Using r2SCAN+rVV10 in the unnamed code, we calculated the substitution energy of one candidate at a time, looking among 9 tin-doped crystals for a value of -0.4 eV within 0.1 eV. From earlier calculations, the change in volume per atom was available for all candidates, as shown here.

```
candidate  crystal structure                      defect  change in volume (%)
Al6Ge5                  R-3c  Sn-doped, cell of 44 atoms                   1.3
GeSe                    Pnma  Sn-doped, cell of 32 atoms                   0.1
AlFeCo2              Heusler  Sn-doped, cell of 32 atoms                   2.1
YScPt2Bi2              P-4m2  Sn-doped, cell of 24 atoms                  -0.6
In2O3                   R-3c  Sn-doped, cell of 40 atoms                   0.6
Ge3Sb2Se6                R3m  Sn-doped, cell of 33 atoms                  -0.2
SrTiO3      cubic perovskite  Sn-doped, cell of 40 atoms                   1.5
PbSb2O6                P-31m  Sn-doped, cell of 54 atoms                  -1.1
InAgO2                  R-3m  Sn-doped, cell of 28 atoms                   0.7
```

The choice was guided by earlier results for tin-doped crystals: among them, a larger change in volume per atom mostly came with a higher substitution energy.

We began with Sn-doped SrTiO3 and obtained 5.1 eV.

The last value exceeded the target, so Sn-doped YScPt2Bi2, with its smaller change in volume per atom of -0.6 %, was calculated next, giving -0.4 eV.

The result was within the tolerance of the target, which identified this crystal as the one sought.